At which biaxial strain in the (100) plane does the mean nearest-neighbour distance of MgZnO2 (P-4m2) reach 1.991 Å, within 0.001 Å? To answer this I ran calculations with PBE+rVV10L in VASP. Only the settings -2, -1, 0, +1 and +2 % can be run, and no values in between.

A first run at 0 % gave a value of 1.985 Å.

With the result too low, I relied on the fact that stretching a crystal usually moves its atoms apart. That points towards +2 %, which gave 1.998 Å.

The last two runs, joined by a straight line, suggest about +0.9 %. At +1 %, the nearest setting available, the result was 1.991 Å.

As this is within the tolerance, no further runs were needed. The search took three runs in total.